Goal: find the biaxial strain in its plane at which Al2NCl (single layer) has a minimum direct gap of 2.66 eV within 0.01 eV, using PBE calculations in GPAW. Runs are possible only at 0, +0.75, +1.5 and +3 %.

A first calculation at +3 % returns 2.76 eV. Starting from an extreme setting gave a value that was too high. That leaves settings on one side only, and +1.5 % comes next, with a result of 2.71 eV. By a linear estimate, the target lies at about 0.00 %. Running at the nearest setting, 0 %, yields 2.63 eV. A straight line through the last two runs reaches the target at about +0.56 %. The nearest available setting, +0.75 %, gives 2.67 eV. This falls within the tolerance, so the search for 2.66 eV ends with four runs.